The goal is the biaxial strain in the (001) plane that brings the longitudinal speed of sound of AlP (zinc blende) to 7.88 km/s, within 0.01 km/s. We calculate with PBEsol in Quantum ESPRESSO. For this question, the data set offers runs at -2, -1, 0, +1 and +2 % and nowhere else.

A first run at −2 % returns 8.02 km/s. A value that is too high at the outermost setting leaves only one direction open. The search therefore tries 0 % next and obtains 7.93 km/s.

A straight line through the last two runs reaches the target at about +1.1 %. The nearest available setting is +1 %, which gives 7.88 km/s. This value falls within the tolerance of the target, so the search ends here after three runs.